To find the biaxial strain in the (001) plane giving WO3 (ReO3 type) a minimum direct gap of 1.58 eV (tolerance 0.01 eV), a series of PBEsol calculations was run in CP2K. Permitted settings for the runs: 0, +0.8, +1.6 and +2.4 %.

The search starts at 0 %, with a result of 1.72 eV. Run 1 was made at an extreme setting. Its result exceeds the target, which leaves the settings on one side as the only candidates. +1.6 % follows and yields 1.59 eV. The deviation from the target is within the tolerance, which ends the search.